Goal: a band gap of 2.000 eV for GaInSeS (single layer), within 0.020 eV, by tuning the biaxial strain in its plane. Calculations: r2SCAN in GPAW 26.7.0. I can only run the calculations at -1, -0.5, 0, +0.5 and +1 %.

I started at 0 % and got 2.100 eV.
That is too high, and one run does not tell me which way to go, so I made a second run at -0.5 %. It gives 2.187 eV.
Drawing a straight line through the last two points puts the target near +0.57 %. At +0.5 %, the nearest available, the result is 2.012 eV.
This is within tolerance, so the search ends after three runs.

Here are all the runs described above, in the order I made them.

```
strain (%)  band gap (eV)
0                   2.100
-0.5                2.187
0.5                 2.012
```